Which of the crystals that contain phosphorus reaches the wanted minimum direct gap?

We search 11 crystals that contain phosphorus for one with a minimum direct gap of 1.317 eV, within 0.070 eV, and calculate each candidate in turn with AM05 in Quantum ESPRESSO.

The table lists the mean atomic mass of each candidate, which is already known.

| candidate | structure | mean atomic mass (u) |
|---|---|---|
| In2BP3 | I-4m2 | 55.56 |
| InP | wurtzite | 72.90 |
| Al2InP3 | P3m1 | 43.62 |
| InP | zinc blende | 72.90 |
| AlP | wurtzite | 28.98 |
| Al2GaP3 | Imm2 | 36.10 |
| Ga4As3P | P-4m2 | 66.83 |
| GaAlP2 | P3m1 | 39.66 |
| AlGaIn2AsP3 | Amm2 | 61.77 |
| BP | wurtzite | 20.89 |
| GaP | wurtzite | 50.35 |

We choose candidates using a trend from earlier results for crystals that contain phosphorus: where the mean atomic mass is higher, the minimum direct gap is mostly smaller.

Our first calculation, for In2BP3, yields 0.275 eV.

The result is too low. Next comes AlP, whose mean atomic mass is lower at 28.98 u, and it yields 2.300 eV.

Fitting a straight line to the last two results gives about 41.88 u for the mean atomic mass. The closest candidate left is Al2InP3 (43.62 u), which yields 1.847 eV.

We need a lower result, so we take GaP, with a higher mean atomic mass of 50.35 u. The calculation gives 1.292 eV.

This is the crystal we look for, and no further candidates are needed.